We search for the share of Sn replaced by Ge that sets the density of BaSn3 (P6_3/mmc) to 6.84 g/cm³ within 0.04 g/cm³. Each run uses LDA in the unnamed code. Calculations are available only at 0, 16.7, 66.7 and 83.3 %.

We begin with 66.7 %, which gives 6.41 g/cm³.

The result lies below the target. A second run at 16.7 % is needed to find the direction. It yields 6.84 g/cm³.

This is within the tolerance, so no further run is needed.